The question is which strain along [100] under uniaxial stress brings the volume per atom of MnGaNi2 (I4/mmm) to 11.536 Å³, within 0.007 Å³. Each run uses PBEsol in the unnamed code. Only the settings -3, -1.5, 0, +1.5 and +3 % are available for runs.

The search starts at 0 % and gets 11.594 Å³. So far the result is too high, and stretching a crystal usually gives it more volume. The search therefore moves to -1.5 %: 11.554 Å³. The step helped but fell short. A run further on, at -3 %, yields 11.521 Å³. Between the neighbouring settings -3 % and -1.5 % the result passes 11.536 Å³, yet neither result is within tolerance. Closest: -3 %, with 11.521 Å³. Interpolating linearly gives about -2.3 %.